I search for the pressure that gives CdSe (zinc blende) a band gap of 1.287 eV (tolerance 0.010 eV), calculating with r2SCAN in VASP. Runs are possible at 0, 2, 4, 6 and 8 GPa only, so I have to work with those points.

First run at 0 GPa: 1.019 eV.

My first run was at one end of the range of settings, and its value came out too low. That leaves only settings on one side, so I ran 2 GPa next. It gives 1.100 eV.

A straight line through the last two runs reaches the target at about 6.6 GPa. The nearest available setting is 6 GPa, which gives 1.229 eV.

Taking the last two points as a straight line puts the target at roughly 7.8 GPa, so I go to 8 GPa, the nearest setting. It gives 1.283 eV.

The result matches the target of 1.287 eV closely enough, so I end the search.

Below is each run from the steps above, kept in the order I carried them out.

```
pressure (GPa)  band gap (eV)
0                       1.019
2                       1.100
6                       1.229
8                       1.283
```